### Setting the Poisson's ratio of ScSb (rock salt) by varying the share of Sb replaced by P

We look for the share of Sb replaced by P that brings the Poisson's ratio of ScSb (rock salt) to 0.2865, allowing a tolerance of 0.0030. The calculations use PBEsol in VASP 6.6.1. Since calculations could be done at 0, 25, 50, 75 and 100 % only, the question must be answered among these values.

We begin at 50 % and obtain 0.2617. The value is below the target. With only one point we cannot tell the direction, so we try 100 % as well, which gives 0.2313. The linear estimate from the last two runs is about 9 %. The nearest setting we can use is 0 %, giving 0.2846. This lies within the tolerance, so 0.2865 counts as reached after three runs in total.

The runs described above are listed below in the order in which they were carried out.

```json
[
  {"share replaced (%)": 50, "Poisson's ratio": 0.2617},
  {"share replaced (%)": 100, "Poisson's ratio": 0.2313},
  {"share replaced (%)": 0, "Poisson's ratio": 0.2846}
]
```